Target: a formation energy of -1.34 eV/atom, within 0.08 eV/atom, among 14 crystals that contain sodium. Calculations run one candidate at a time, with PBE in VASP 6.6.1.

From earlier calculations, volume per atom for each candidate is as follows.

| candidate | structure | volume per atom (Å³) |
|---|---|---|
| Na3SbSe2S2 | Fmm2 | 25.720 |
| NaPb2BiO6 | P4mm | 16.824 |
| CsNaICl | R3m | 39.277 |
| RbNaAu2 | Heusler | 30.244 |
| Na2V3MnO8 | R3 | 11.489 |
| Na2Ta2S3O3 | R3 | 16.755 |
| NaAgN2O4 | Cm | 15.176 |
| K3NaPb8 | P3m1 | 35.832 |
| NaLiTa2O6 | P4/mmm | 12.521 |
| CsNaGeAs2 | Ima2 | 35.747 |
| NaVS2 | P-3m1 | 18.303 |
| Na4RuO4 | I4/m | 13.725 |
| NaLiNi2O4 | C2/m | 9.508 |
| Na2SrSnO4 | P-6m2 | 16.548 |

In crystals that contain sodium, volume per atom is a useful guide, since earlier results mostly pair a larger volume per atom with a higher formation energy.

1. A first calculation for NaVS2 gives -1.02 eV/atom.
2. That is too high, so the next candidate should have a smaller volume per atom: Na4RuO4, with 13.725 Å³, which gives -1.31 eV/atom.

Found after two runs: this crystal is within the tolerance of the target value.